For TaAlO4 (I4_1md), the band gap depends on the biaxial strain in the (001) plane. We look for the setting that gives 5.046 eV, within 0.010 eV, using GLLB-SC in GPAW. The crystal structures were relaxed beforehand with PBE, a different method from the one used for these values. Runs can only be made at -1.5, 0, +1.5 and +3 %.

Our first run is at +3 %. It yields 5.298 eV. The first setting tried was the outermost one available. The value it produced was too high. Only one direction is left open. The next run uses +1.5 % and returns 5.200 eV.

Drawing a straight line through the last two results, we expect the target near -0.9 %. We run at -1.5 %, the closest setting available, and obtain 5.044 eV. That is close enough to 5.046 eV, and we can stop here.